The search covers 11 crystals of three elements. The goal is an effective electron mass of 0.236 mₑ, within 0.010 mₑ. One by one, candidates get a revPBE calculation in FLEUR MaX-R8.1. A separate method, PBE, was used earlier to relax the crystal structures.

Past calculations have worked out the band gap for each of these crystals. The table below collects them.

```
candidate,structure,band gap (eV)
CaZnO2,P-6m2,0.846
NaAu3Se2,P-3m1,0.929
Al3As2P,P3m1,1.480
MgSnN2,P-4m2,0.811
ScInN2,R-3m,1.905
AlInO3,R3c,2.352
In3I2Br,P-6m2,1.167
NaAlO2,R-3m,4.886
Sc3InN4,Cmmm,0.830
CaCdF4,P4/mmm,4.261
LuYO3,P3m1,4.273
```

A rule of thumb guides the next pick. In earlier results for crystals of three elements, those with a larger band gap mostly have a larger effective electron mass. NaAlO2 comes first. It gives 0.389 mₑ. That is too high. So the next crystal should have a smaller band gap. We pick CaCdF4, with 4.261 eV. It gives 0.531 mₑ. The rule of thumb fails for CaCdF4. Its result lies further off. Clearly the band gap is not the only factor, so the search goes on. To bring the value down, we need a smaller band gap. ScInN2 has 1.905 eV and gives 0.714 mₑ. Against expectation, ScInN2 moved the value away from the target. The band gap is only part of the story. We keep looking. To bring the value down, we need a smaller band gap. MgSnN2 has 0.811 eV and gives 0.114 mₑ. Fitting a straight line to the last two results gives a band gap of about 1.033 eV. So NaAu3Se2 is next, at 0.929 eV. Its result is 0.240 mₑ. That is close enough to 0.236 mₑ. The search among the crystals ends here.